**Determination of the share of P replaced by As at which MgSiP2 (I-42d) attains a target density**

It was to be determined at which share of P replaced by As the density of MgSiP2 (I-42d) comes to 2.796 g/cm³ within 0.070 g/cm³. Calculations were performed with the unnamed plane-wave code at the PBEsol level. The accessible settings are restricted to 0, 25, 50, 75 and 100 %, and no runs are possible at any other value.

The starting point was 0 %, for which 2.292 g/cm³ was found. A value below the target was obtained in the first run, which used a setting at one end of the range. The search is therefore continued on the one remaining side, with 25 %. The result is 2.655 g/cm³. Although the change was in the right direction, it was insufficient. A run at 50 %, further on, yielded 2.995 g/cm³. The search is ended without a suitable setting. For the neighbouring settings 25 % and 50 %, results on either side of 2.796 g/cm³ were obtained, and neither lies within the tolerance. The nearest result, 2.655 g/cm³, was given by 25 %. Linear interpolation between the two places the target at about 35 %.